# Ag2O (CdI2 type): the biaxial strain in the (0001) plane that gives a chosen maximum zone-centre phonon frequency without LO shift

Calculations with r2SCAN in VASP 6.6.1 are used to find the biaxial strain in the (0001) plane that brings the maximum zone-centre phonon frequency without LO shift of Ag2O (CdI2 type) to 320 cm⁻¹, within 1 cm⁻¹. Calculations can be done at 0, +1.5, +3 and +4.5 % and at no other setting.

Starting at 0 %, the result is 327 cm⁻¹. A value that is too high at the outermost setting leaves a single direction open. The search therefore continues with +3 % and obtains 312 cm⁻¹. By a linear estimate from the last two runs, the target lies at about +1.4 %. The next run is at +1.5 %, the nearest available setting, and gives 319 cm⁻¹. This is within the tolerance, and the search ends.